The question now is which of 11 crystals that contain indium has a transverse speed of sound of 2.35 km/s, to within 0.08 km/s. I calculate the transverse speed of sound with PET-OMat-S+D3(BJ) in UPET 0.3.1, one candidate at a time. Here is the mean nearest-neighbour distance of each candidate, as found in earlier calculations.

```
candidate           mean nearest-neighbour distance (Å)
YScInN3 (P3m1)                                   2.3129
InBAsP (R3m)                                     2.1377
CsInP2S6 (Imm2)                                  2.2919
YInN2 (I4_1/amd)                                 2.3140
In8As5P3 (Pm)                                    2.5884
AlIn2As2P (I-4m2)                                2.5131
In2AsP (Pmn2_1)                                  2.5745
YAlIn2N4 (P1)                                    2.0134
Ga2InAs3 (P3m1)                                  2.4880
AlGa2In3Sb6 (P3m1)                               2.7181
Sc6AlInN8 (C2/m)                                 2.1704
```

Within crystals that contain indium, earlier results point to a trend: the mean nearest-neighbour distance and the transverse speed of sound mostly move in opposite directions. I choose the next candidate with this in mind.

The first candidate is AlGa2In3Sb6. It gives 1.94 km/s.

That is too low, so I turn to a crystal with a smaller mean nearest-neighbour distance: In8As5P3, at 2.5884 Å. It gives 2.26 km/s.

From a linear estimate based on the last two results, the target should lie near a mean nearest-neighbour distance of 2.5519 Å. The closest remaining candidate is In2AsP (2.5745 Å). It gives 2.34 km/s.

That is within the tolerance, so this is the crystal I was looking for.